### Finding the biaxial strain in the (001) plane at which ZrSiGe2O8 (Cmmm) reaches a chosen density

Using VASP with PBEsol, several runs were made to find the biaxial strain in the (001) plane at which ZrSiGe2O8 (Cmmm) has a density of 5.64 g/cm³, allowing a difference of 0.01 g/cm³. It should be kept in mind that runs are possible only at -1.6, -0.8, 0, +0.8 and +1.6 %.

The search starts at 0 %, where the result is 5.52 g/cm³.

Because stretching a crystal usually lowers its density, and the value at this point is too low, it makes sense to move to −1.6 %. This run gave 5.64 g/cm³.

With this value inside the tolerance, the search is finished.